The question was which of 11 crystals that contain tungsten has a longitudinal speed of sound of 5.942 km/s, within 0.070 km/s. We calculated the longitudinal speed of sound for one candidate at a time with SevenNet-0 in SevenNet. The candidates and their already known mean atomic masses were as follows.

| candidate | structure | mean atomic mass (u) |
|---|---|---|
| ZrWSi2 | Pmc2_1 | 82.81 |
| RuW2MoC4 | Pmm2 | 76.59 |
| WSiGe | Pmmn | 94.85 |
| TaWMoP3 | R3 | 92.28 |
| ZrWN2 | P-3m1 | 75.77 |
| Zr2HfWSi4 | Pm | 82.14 |
| ZrHfW3Mo | R3m | 152.86 |
| WSiC2 | P6_3mc | 58.99 |
| TiNbWN3 | P3m1 | 61.11 |
| Nb4WMo5 | P4/mmm | 103.52 |
| CoNiW2 | Pmmm | 121.33 |

We used a trend from earlier results for crystals that contain tungsten: those with a higher mean atomic mass mostly have a lower longitudinal speed of sound. We started with CoNiW2, which gave 4.444 km/s. The result fell short of the target, so we went to WSiC2, whose mean atomic mass of 58.99 u is lower. It gave 5.984 km/s. That matched the target of 5.942 km/s, and no further crystals were checked.